The question was which of 12 crystals of three elements had a mean nearest-neighbour distance of 2.48 Å, within 0.04 Å. I calculated the mean nearest-neighbour distance for one candidate at a time with r2SCAN in GPAW. The mean atomic mass of each candidate was already known and is listed below.

| candidate | structure | mean atomic mass (u) |
|---|---|---|
| In2TeO2 | I4/mmm | 78 |
| Ni4CuSn5 | P4/m | 89 |
| Li2PdH2 | I4/mmm | 24 |
| HfMoN | I-4m2 | 96 |
| SrCu2P2 | I4/mmm | 55 |
| GePb3C2 | P6_3mc | 120 |
| MgReN2 | P6_3/mmc | 60 |
| Si3Ge3N8 | C2 | 30 |
| Ba2PCl | R-3m | 85 |
| Zr2SeC | P6_3/mmc | 68 |
| K2NiF4 | I4/mmm | 30 |
| LiZn2Ir | Heusler | 82 |

For crystals of three elements, a higher mean atomic mass had mostly gone with a larger mean nearest-neighbour distance in earlier results. I chose candidates with that in mind.

1. My first pick was MgReN2, with a result of 2.13 Å.
2. That was too low, so I took a crystal with a higher mean atomic mass next: Ba2PCl, with a mean atomic mass of 85 u. It gave 3.24 Å.
3. The last two points, on a straight line, pointed to a mean atomic mass of about 68 u. Among the remaining crystals, Zr2SeC with 68 u was closest. It gave 2.45 Å.

With this crystal inside the tolerance, the search was complete after three runs.